This search looks for the share of Al replaced by Si that gives AlRu (CsCl type) a density of 8.471 g/cm³, to within 0.030 g/cm³. Each run is a PBEsol calculation in Quantum ESPRESSO. The possible settings are 0, 25, 50, 75 and 100 %. Values between them were not calculated.

At 25 %, the first result is 8.286 g/cm³. The value is below the target. The direction is not yet known, so a second run follows at 75 %. The result is 8.631 g/cm³. The last two runs define a straight line. It meets the target at about 52 %. The next run is at 50 %, the nearest setting. The result is 8.484 g/cm³. The result lies within the tolerance. No further runs were needed.